We looked for a crystal with a change in volume per atom of 0.531 %, within 0.100 %, among 11 antimony-doped crystals. Each candidate was calculated in turn with PBEsol in VASP 6.6.1.

For each candidate, the distance to the site's neighbours was available from previous calculations, as the table shows.

```
candidate  crystal structure                                                                 defect  mean distance to neighbours (Å)
Sn3Te2Se               P-3m1  Sb-doped, −0.75% biaxial strain in the (0001) plane, cell of 24 atoms                           3.0223
KMgF3       cubic perovskite                                             Sb-doped, cell of 35 atoms                           2.2730
CdSnS3                   R32                                             Sb-doped, cell of 30 atoms                           2.6328
BAs              zinc blende                                             Sb-doped, cell of 32 atoms                           2.2100
NaPt2Se3              P6_3mc                                             Sb-doped, cell of 24 atoms                           2.5820
Ge2SiN4               spinel                                             Sb-doped, cell of 56 atoms                           1.9932
Si2GeSn                P-4m2      Sb-doped, +2% biaxial strain in the (001) plane, cell of 32 atoms                           2.6163
Te5Se4                    P1                                             Sb-doped, cell of 36 atoms                           2.9126
Sr2TiMnO6              Fm-3m                                             Sb-doped, cell of 40 atoms                           1.9559
LaAu2Si2              I4/mmm      Sb-doped, −1% biaxial strain in the (001) plane, cell of 25 atoms                           2.7572
MgZnCd2S4               P3m1                                             Sb-doped, cell of 32 atoms                           2.7285
```

The selection was guided by earlier results for antimony-doped crystals, in which the change in volume per atom was mostly smaller where the distance to the site's neighbours was larger. The search began with Sb-doped Ge2SiN4, which gave 2.365 %. As the value was above the target, Sb-doped BAs was calculated next, having a larger distance to the site's neighbours, 2.2100 Å. It gave 1.847 %. A linear estimate from the last two results placed the target near a distance to the site's neighbours of 2.7608 Å. The closest remaining candidate was Sb-doped LaAu2Si2, with 2.7572 Å, which gave 1.807 %. Too high a value led to Sb-doped Sn3Te2Se, whose distance to the site's neighbours of 3.0223 Å was larger. The calculation gave 0.500 %. It was thus the crystal that had been looked for, with a result matching the target of 0.531 %.